### On the share of Al replaced by Pb at which AlIr (CsCl type) attains a set distance to the site's neighbours

The share of Al replaced by Pb is to be found at which AlIr (CsCl type) has a distance to the site's neighbours of 2.693 Å, within 0.004 Å. Calculations are done with TM in VASP. The available settings are limited to 0, 3.12, 6.25 and 12.5 %.

The search begins at 3.12 %, which gives 2.681 Å. Too low. Since one run does not show which way to go, 6.25 % is tried next and gives 2.690 Å. With 2.690 Å at 6.25 %, the target of 2.693 Å is reached. Total: two runs.